Goal: a density of 8.14 g/cm³ (tolerance 0.02 g/cm³) for PbTiO3 (cubic perovskite), by adjusting the pressure. Method: CHGNet 0.3.0 in the chgnet package. I can only run calculations at the following settings: 0, 2.5, 5 and 7.5 GPa.

At 0 GPa, the first result was 8.01 g/cm³. At this point the result is too low. I know that pressure raises the density, so the next setting to try is 5 GPa. It gave 8.27 g/cm³. A straight line through the last two runs reaches the target at about 2.5 GPa. The nearest available setting is 2.5 GPa, which gave 8.15 g/cm³. The result lies within the tolerance of the target, so no further runs are needed.